The volume per atom of BaSrTi2O6 (P4/mmm) is to be brought to 12.561 Å³, within 0.020 Å³, by choosing the pressure. PBE calculations in VASP are used. The possible settings are 0, 1.5, 3 and 6 GPa. Values between them were not calculated.

The first run is made at 0 GPa. The result is 12.684 Å³. The result so far was too high. Since pressure lowers the volume per atom, the next run used 1.5 GPa. It gave 12.571 Å³. The value is within the tolerance of the target, so the search stopped.